The task is to determine the thickness of a film with (11-20) faces at which the band gap of BN (wurtzite) reaches 2.1 eV, within 0.1 eV. This is addressed by calculations with PBEsol in SIESTA. Prior to these calculations, all structures were relaxed with PBE. Only the following settings can be evaluated: 3.8, 6.4, 8.9 and 11.5 Å.

The search begins at 6.4 Å, which gives 3.5 eV.

The value is too high, and one run alone does not indicate the direction of change. A second run at 11.5 Å gives 3.9 eV.

The result moved away from the target, so the direction is reversed. At 3.8 Å, the value is 2.1 eV.

This satisfies the tolerance, and the search is concluded.